On the choice of pressure that gives MnRuAs (P-62m) a desired density of states near the Fermi level

The question here is at which pressure the density of states near the Fermi level of MnRuAs (P-62m) reaches 0.696 states/eV per atom, within 0.004 states/eV per atom, and calculations with LDA in GPAW are used to answer it. It should be said that the structures were not relaxed in these calculations but had been relaxed beforehand with PBEsol. Runs are possible at no settings other than 0, 1.5, 3, 4.5 and 6 GPa, so the question can be answered only to within the spacing of this set.

Starting at 0 GPa, one obtains 0.678 states/eV per atom.

The search began at an end of the available settings, where the result proved too low. With every remaining option on the opposite side, the natural next step was 1.5 GPa, and it produced 0.698 states/eV per atom.

The value is within the tolerance, so the search stops at this point.